Of 10 crystals that contain selenium, one with an effective electron mass of 0.05 mₑ, within 0.01 mₑ, is sought. Each candidate is calculated in turn with PBEsol+D3 in SIESTA 5.4.2. Structures: relaxed with PBEsol before these calculations. The table lists the band gap of each candidate as obtained in earlier calculations.

| candidate | structure | band gap (eV) |
|---|---|---|
| Al2CdSe4 | I-4 | 2.165 |
| Cd7HgSe8 | Cm | 0.496 |
| Zn7Se2S5 | I-4m2 | 1.999 |
| MgCdHgSe3 | P3m1 | 0.383 |
| Zn6Cd2SeS7 | P3m1 | 1.423 |
| NaLiAs2Se4 | Cm | 0.533 |
| Ga2CdSe4 | I-4 | 1.487 |
| In2CdSe4 | I-4 | 0.949 |
| Zn7Se6S | Imm2 | 1.528 |
| Mg2SeS | R3m | 2.724 |

In earlier results for crystals that contain selenium, the effective electron mass is mostly larger where the band gap is larger. This is used to select among the candidates. Run 1, Zn6Cd2SeS7: 0.16 mₑ. Too high. Next candidate, smaller in band gap: MgCdHgSe3 (0.383 eV), with 0.05 mₑ. The target is 0.05 mₑ, and this crystal meets it. Total: two runs.